This memo sets out a search among 12 point defects in crystals that contain silicon for a maximum gap near the Fermi level of 0.98 eV within 0.10 eV, calculating one candidate at a time with PBEsol in VASP.

Values of distance to the site's neighbours from earlier calculations are available for all candidates and are given here.

| candidate | crystal structure | defect | mean distance to neighbours (Å) |
|---|---|---|---|
| HfSiGeSnO8 | Imm2 | Bi-doped, cell of 48 atoms | 2.189 |
| Si2SnO6 | C2 | N-doped, cell of 36 atoms | 1.771 |
| ZnSiO3 | R32 | Cu-doped, cell of 40 atoms | 1.965 |
| Si3Ge2SnN8 | Pm | Sb-doped, cell of 28 atoms | 2.062 |
| SnSiO4 | C222_1 | 6.25% P | 2.244 |
| Li2SiO3 | Cmc2_1 | Al-doped, cell of 36 atoms | 1.760 |
| Si3Ge3N8 | R-3m | B-doped, cell of 28 atoms | 1.921 |
| Si2GeC | I-42d | P-doped, cell of 32 atoms | 2.326 |
| SiO2 | P4_2/mnm | Hf-doped, cell of 24 atoms | 1.996 |
| SiGeO4 | Cmmm | Ag-doped, −2.25% biaxial strain in the (001) plane, cell of 24 atoms | 1.979 |
| Si2GeO6 | C2 | 25% B | 1.463 |
| SiC | wurtzite | B-doped, −0.75% biaxial strain in the (0001) plane, cell of 36 atoms | 1.929 |

For point defects in crystals that contain silicon, previous results indicate that the maximum gap near the Fermi level is mostly smaller where the distance to the site's neighbours is larger. The choice of the next candidate follows this trend.

The first candidate is B-doped Si3Ge3N8, with a maximum gap near the Fermi level of 2.21 eV. The value exceeds the target. We therefore moved to Sb-doped Si3Ge2SnN8, whose distance to the site's neighbours is larger at 2.062 Å, and obtained 1.62 eV. The last two results, joined by a straight line, point to a distance to the site's neighbours of about 2.215 Å. Bi-doped HfSiGeSnO8, with 2.189 Å, is the closest remaining candidate and gives 1.08 eV. The result lies within tolerance of the target of 0.98 eV, so the search closes with this crystal.